# Tuning the minimum direct gap of MgHfTiO5 (Amm2) through the biaxial strain in the (100) plane

We want the biaxial strain in the (100) plane at which MgHfTiO5 (Amm2) has a minimum direct gap of 3.319 eV, give or take 0.006 eV. To find it we run PBEsol calculations with the unnamed plane-wave code. Now, runs can be done at -3, -2, -1 and 0 %, but not at any other setting.

First we try 0 %. That gives 3.193 eV.

An extreme setting was tried first, and its value is too low. The search therefore moves to the remaining side, starting with -1 %, which yields 3.246 eV.

A straight line through the last two runs reaches the target at about -2.4 %. The nearest setting we can use is -2 %, and it gives 3.293 eV.

The linear estimate from the last two runs is about -2.6 %. We take -3 %, as close as we can get, which gives 3.323 eV.

That result is within the tolerance, and the search ends.